I want to find which of the 11 films that contain germanium reaches a work function of 3.7 eV, within 0.1 eV. To answer this I calculate one candidate at a time with PBEsol in GPAW 26.7.0.

From earlier calculations I already have the mean nearest-neighbour distance of every candidate. They are listed here.

```
candidate         crystal structure                     film  mean nearest-neighbour distance (Å)
Si6GeC(010)                      Cm                    9.1 Å                                2.119
W2MoSi4Ge2(010)                C2/m                    4.6 Å                                2.523
HfTa2Si4Ge2(001)               C222                   20.1 Å                                2.604
CaZn2Ge2(100)                P4/nmm                    8.5 Å                                2.617
GeBiTe2(11-20)                 R-3m                    4.1 Å                                2.785
SrGe2(11-20)              CdI2 type                    6.2 Å                                2.805
TiW2Si2Ge(001)                    –  12 Å, Ti at the surface                                2.605
Ge7C(11-20)                    P3m1                    5.7 Å                                2.270
NiPd2RuGe2(100)              P4/nmm                    5.5 Å                                2.436
LiTlGe(10-10)                P6_3mc                   15.6 Å                                2.742
GeO2(001)                  I4_1/amd                   13.7 Å                                1.889
```

Earlier results for films that contain germanium show that those with a larger mean nearest-neighbour distance mostly have a smaller work function. This relation guides the choice among the candidates.

The first calculation, for W2MoSi4Ge2(010), gives a work function of 4.7 eV.

The value lies above the target, which points to a larger mean nearest-neighbour distance. The next candidate is SrGe2(11-20), with 2.805 Å, and it yields 3.7 eV.

That is within tolerance of the target, so this is the crystal the search was for.